### Screening crystals that contain iodine for a crystal with a given elastic constant C11

Which of 10 crystals that contain iodine has an elastic constant C11 of 43.17 GPa, within 3.00 GPa? We answer this by calculating candidates one by one with PET-OMat-S in UPET. The following table gives the formation energy of the candidates, as found in earlier calculations.

```
candidate	formation energy (eV/atom)
K3BaSe2I (P4/mmm)	-1.358
Cs2CdSnI6 (P4/m)	-1.080
KGeI3 (cubic perovskite)	-0.852
NiAgPI (R3m)	0.076
Rb2WI6 (Fm-3m)	-0.828
CoNiPI (P3m1)	0.008
MnNiPI (P3m1)	-0.115
Hf2Si2PI (P4mm)	-0.592
Mn2PI (P-6m2)	-0.066
Cs2GePbI6 (P4/mmm)	-1.032
```

Earlier results help here. Among crystals that contain iodine, those whose formation energy is higher mostly have an elastic constant C11 that is higher, and this guides the choice.

Starting with Hf2Si2PI, we obtain 191.16 GPa. Being above the target, this points to a lower formation energy, so we try Cs2CdSnI6 at −1.080 eV/atom. It yields 15.98 GPa. Joining the two most recent results by a straight line, the target should lie at a formation energy of roughly −1.004 eV/atom. We therefore try Cs2GePbI6 (−1.032 eV/atom) and obtain 37.40 GPa. That falls short, so a crystal with a higher formation energy is next. For KGeI3, with a formation energy of −0.852 eV/atom, we find 41.91 GPa. This is the crystal we wanted, and the search ended after four runs.